### Which biaxial strain in the (010) plane gives SnS (Cmcm) the desired in-plane stress

We seek the biaxial strain in the (010) plane that brings the in-plane stress of SnS (Cmcm) to −1.85 GPa. The tolerance is 0.20 GPa. Calculations use MACE-MPA-0 in MACE 0.3.16. Calculations are available only at -2, -1, +1 and +2 %.

The first run, at +1 %, gives 0.90 GPa. The current result is too high. It is known that more stretching needs more tensile stress. The search therefore moves to −1 %, which gives −0.91 GPa.

The last two runs suggest, by a straight line, about −2.0 %. The closest setting we can use is −2 %. It yields −1.80 GPa. This value is close enough to −1.85 GPa. The search is complete after three runs.